### Tuning the minimum direct gap of CaZr3Pb2O9 (P4mm) by biaxial strain in the (001) plane

The target is a minimum direct gap of 3.212 eV for CaZr3Pb2O9 (P4mm), within 0.004 eV. We calculate with PBEsol in SIESTA 5.4.2 to locate the biaxial strain in the (001) plane that gives it. Runs are available at -1.5, -1, -0.5 and 0 % and at no other setting.

The search begins at 0 %, which gives 3.113 eV. Because the first run sits at an extreme setting and falls short of the target, every remaining candidate lies on one side of it. The next run uses -0.5 % and yields 3.179 eV. The last step goes the right way but not far enough, so we continue to -1.5 %. It gives 3.219 eV. The target lies between the results at -1.5 % and -0.5 %, so we run at -1 %, between them. It gives 3.200 eV. Between -1.5 % and -1 %, two adjacent settings, the result passes through 3.212 eV. Neither setting comes within the tolerance, and the search ends here. -1.5 % lies closest with 3.219 eV. A straight line through both results meets the target at about -1.32 %.